**On the pressure required for a given lattice parameter a of Ca (fcc)**

The aim was a lattice parameter a of 5.45 Å for Ca (fcc), to within 0.02 Å, by adjusting the pressure. The calculations used PBEsol in VASP 6.6.1. Calculations can only be run at the following settings: 0, 1.5, 3 and 6 GPa.

At 6 GPa, the calculation gives 5.04 Å. Because pressure usually shortens the lattice parameters, and the current value is too low, the appropriate next step is 3 GPa. The run there gives 5.21 Å. Drawing a straight line through the two most recent points puts the target near -1.2 GPa, so the next run is at 0 GPa, the closest setting available, and it yields 5.46 Å. The result is within the tolerance, which ends the search after three runs.